# Surface energy across films that contain molybdenum: locating a match

One candidate at a time, PBEsol calculations in Quantum ESPRESSO give the surface energy of 11 films that contain molybdenum until one reaches 3.7 J/m², within 0.1 J/m². For each candidate, earlier calculations have already given the mean nearest-neighbour distance:

\begin{tabular}{lrrr}
\hline
candidate & crystal structure & film & mean nearest-neighbour distance (Å) \\
\hline
NbW2Mo2(010) & Fmm2 & 4.5 Å & 2.558 \\
Mo2SiC(100) & Pmn2\_1 & 6.0 Å & 2.087 \\
HfMoN2(11-20) & P-6m2 & 4.5 Å & 2.032 \\
W5Mo2(110) & C2/m & 8.6 Å & 2.608 \\
WMoC(100) & Pca2\_1 & 9.0 Å & 2.069 \\
Nb2Mo3(110) & I4/mmm & 4.5 Å & 2.554 \\
TaMoCN(11-20) & P-6m2 & 4.4 Å & 2.066 \\
MoAs(001) & Pnma & 12.8 Å & 2.521 \\
RuMoSi(110) & half-Heusler & 6.1 Å & 2.415 \\
TaWMo(010) & Fmm2 & 9.1 Å & 2.706 \\
MoO2(001) & P4\_2/mnm & 6.7 Å & 1.913 \\
\hline
\end{tabular}

Among films that contain molybdenum, those with a larger mean nearest-neighbour distance mostly have a higher surface energy, according to earlier results. The choice follows that.

1. The first candidate is TaMoCN(11-20). Its surface energy comes out as 3.1 J/m².
2. The last result is below the target, so the search moves to a larger mean nearest-neighbour distance. RuMoSi(110), with 2.415 Å, gives 2.7 J/m².
3. The rule of thumb fails for RuMoSi(110), whose result drifted from the target. More than mean nearest-neighbour distance is at work. To bring the value up, the next candidate has a larger mean nearest-neighbour distance: W5Mo2(110) (2.608 Å). It returns 3.7 J/m².

Done in three runs: this crystal is the one that was looked for.